Finding the biaxial strain in the (0001) plane that gives AlIn2N3 (P3m1) its target strain normal to the plane

We want the biaxial strain in the (0001) plane at which the strain normal to the plane of AlIn2N3 (P3m1) comes to 1.23 %, give or take 0.10 %. Calculations with PBE in VASP should tell us. For this study, runs are limited to -2, -1, +1 and +2 %, with nothing in between.

Starting point: -1 %, which gives 0.61 %. So far the result is too low. We know that a crystal that is stretched in a plane usually gets thinner across it, so that points to -2 % as the next setting. It gives 1.21 %. That result is within the tolerance, which wraps up the search after two runs.